Which of 11 crystals that contain manganese has a Fermi velocity of 4.216 ×10⁵ m/s, within 0.100 ×10⁵ m/s? The Fermi velocity is calculated with LDA (VWN) in FLEUR MaX-R8.1, one candidate at a time. Structures were not relaxed with the method used here but earlier, with PBEsol.

For every candidate, the mean atomic mass is already available:

| candidate | structure | mean atomic mass (u) |
|---|---|---|
| MnZn2Au | P4/mmm | 95.7 |
| MnPt | P4/mmm | 125.0 |
| MnFe3 | P2/m | 55.6 |
| MnAl | CsCl type | 41.0 |
| MnPt3 | Cu3Au type | 160.0 |
| MnBiSeS | P3m1 | 93.7 |
| MnFeCoPd | P4mm | 69.0 |
| MnCoNi2 | F-43m | 57.8 |
| Mn2CoIr | C2/m | 90.3 |
| MnCoIrSi | F-43m | 83.5 |
| Mn3Si | Fm-3m | 48.2 |

For crystals that contain manganese, the mean atomic mass and the Fermi velocity mostly rise together in earlier results, with a higher mean atomic mass going with a higher Fermi velocity. The choice below follows this.

The first candidate is MnFeCoPd, with a Fermi velocity of 2.053 ×10⁵ m/s.

That is too low, so the next candidate should have a higher mean atomic mass: MnPt, with 125.0 u. It gives 4.234 ×10⁵ m/s.

Here the search ends, since this is the crystal we wanted.